## Data on TaReMo2S8 (P2/m): volume per atom versus pressure

The aim here is to find the pressure at which the volume per atom of TaReMo2S8 (P2/m) reaches 17.075 Å³ within 0.080 Å³, using rev-vdW-DF2 calculations in VASP. Runs are available at 0, 1.5, 3 and 4.5 GPa and at no other settings, which means the setting in question can only be one of these.

At 3 GPa, the first value obtained is 16.904 Å³. It is known that pressure lowers the volume per atom. With the current value too low, this pointed the search toward 0 GPa, and the run there gave 17.817 Å³. Because the target lies between the values found at 0 GPa and 3 GPa, the next setting is 1.5 GPa, where the result is 17.302 Å³. Although 17.075 Å³ falls between the results of the adjacent settings 1.5 GPa and 3 GPa, neither lies within the tolerance, so the search ends without a match. The best available setting is 3 GPa, giving 16.904 Å³, and interpolating linearly between the two results gives about 2.4 GPa.